We look among 11 crystals that contain aluminium for one whose estimated Vickers hardness is 2.2 GPa, to within 0.1 GPa. Each candidate is calculated separately with SevenNet-l3i5 in SevenNet.

From earlier calculations, the bulk modulus of each candidate is already known:

| candidate | structure | bulk modulus (GPa) |
|---|---|---|
| GaAlSb2 | Pmc2_1 | 38.8 |
| Al3Ga3SbAs5 | P3m1 | 58.8 |
| AlGaIn2Sb4 | R3m | 35.4 |
| Al4InP5 | R3m | 74.4 |
| Al3SbAs2 | P3m1 | 58.1 |
| AlGa2In2Sb5 | P1 | 35.4 |
| AlInAsP | P3m1 | 62.1 |
| AlGa4InP6 | P3m1 | 68.7 |
| AlGa4As4N | I-4m2 | 66.3 |
| Al5InSb2As4 | Pmm2 | 57.2 |
| Al2Ga4PN5 | P1 | 140.7 |

Earlier results on crystals that contain aluminium link the two properties. Where the bulk modulus is higher, the estimated Vickers hardness is mostly higher as well, and this guides which candidate to try.

The first run, for GaAlSb2, gives 2.6 GPa.

Since that is too high, we pick a crystal with a lower bulk modulus, namely AlGaIn2Sb4 at 35.4 GPa. It gives 2.2 GPa.

That matches the target of 2.2 GPa, so this crystal is the one, found after two runs.